Task: among 16 crystals of two elements, find one with a Young's modulus of 131 GPa, within 9 GPa. Each candidate is calculated separately with MACE-MPA-0 in MACE 0.3.16.

From earlier calculations, the mean nearest-neighbour distance is already known for each candidate:

| candidate | structure | mean nearest-neighbour distance (Å) |
|---|---|---|
| GeC | rock salt | 2.2270 |
| RuSi | P2_13 | 2.4075 |
| SiGe | Cm | 2.3934 |
| PrP | rock salt | 2.9736 |
| Co2Te3 | R-3 | 2.5766 |
| Pd5Pt3 | Cmm2 | 2.7842 |
| MgAl | WC type | 3.0018 |
| ZrO2 | Pbca | 2.0805 |
| HfO2 | Pa-3 | 2.1109 |
| Hf3Pt | Pm-3n | 2.7796 |
| MnFe7 | P-6m2 | 2.4112 |
| Co2Rh | C2/m | 2.5381 |
| Al6Co | C2/m | 2.5835 |
| Si5Pb | P3m1 | 2.4186 |
| CuRu | C2/m | 2.5127 |
| CuPt3 | Cu3Au type | 2.7497 |

In earlier results for crystals of two elements, crystals with a larger mean nearest-neighbour distance mostly show a lower Young's modulus. That is the rule used here to select candidates.

First, MnFe7 is calculated, giving 245 GPa.

The result is too high, so the search moves to a larger mean nearest-neighbour distance. For Pd5Pt3, with 2.7842 Å, the value is 154 GPa.

Taking a straight line through the last two points, the target falls at a mean nearest-neighbour distance of about 2.8785 Å. Nearest among the rest is PrP at 2.9736 Å, giving 133 GPa.

The search among the candidates therefore ends with this crystal, whose result lies within the tolerance.